### Matching a required Fermi velocity within crystals that contain indium

This memo covers a search through 10 crystals that contain indium for a Fermi velocity of 12.1 ×10⁵ m/s, with a tolerance of 0.3 ×10⁵ m/s. I run PBEsol calculations in VASP 6.6.1 on one candidate at a time. Earlier calculations give the mean nearest-neighbour distance for each candidate, as follows.

| candidate | mean nearest-neighbour distance (Å) |
|---|---|
| InCuSO (R3m) | 2.2338 |
| InAgS2 (R-3m) | 2.6612 |
| In3Ge (Fm-3m) | 3.1418 |
| In3Au (I4/mmm) | 3.1514 |
| HfInAg2 (Heusler) | 2.8859 |
| Ca2GaIn (Amm2) | 3.0259 |
| TbZn2In (Heusler) | 2.9255 |
| InCu2Au (P-3m1) | 2.6627 |
| NbInO2 (R-3m) | 2.3276 |
| NaIn (Pmmn) | 3.2003 |

Among crystals that contain indium, a larger mean nearest-neighbour distance has mostly gone with a higher Fermi velocity in earlier results, so I chose the next candidate on that basis.

I began with In3Au. Its Fermi velocity comes out as 12.6 ×10⁵ m/s. Above the target, so next comes In3Ge, whose mean nearest-neighbour distance is smaller at 3.1418 Å. It gives 12.0 ×10⁵ m/s. In3Ge meets the target with 12.0 ×10⁵ m/s, after two runs.